The search here runs through 11 crystals of space group Pa-3, looking for an elastic constant C11 of 258.97 GPa within 10.00 GPa. Each candidate is calculated in turn with r2SCAN, using VASP. Previous calculations supply the formation energy for all of the candidates, collected here.

| candidate | formation energy (eV/atom) |
|---|---|
| PtAs2 | -0.6068 |
| PtP2 | -0.7965 |
| PdP2 | -0.4447 |
| AlAs | -0.4537 |
| PdTe2 | -0.2946 |
| PdAs2 | -0.3640 |
| AlSb | -0.1230 |
| InAs | -0.2707 |
| PdSe2 | -0.2882 |
| RuO2 | -1.1615 |
| NiP2 | -0.4180 |

Earlier results for crystals of space group Pa-3 show that those with a higher formation energy mostly have a lower elastic constant C11, which helps guide the choice.

First up is AlSb, with a result of 101.61 GPa. To bring the value up, a crystal with a lower formation energy is chosen: NiP2, at -0.4180 eV/atom. It gives 379.69 GPa. A linear estimate aims at a formation energy of about -0.2899 eV/atom, and PdSe2, at -0.2882 eV/atom, is the nearest candidate remaining. It gives 101.01 GPa. Going by a straight line through the last two results, the target should sit at a formation energy of about -0.3618 eV/atom. Next comes PdAs2 (-0.3640 eV/atom), giving 254.86 GPa. This crystal fits, and the search ends here.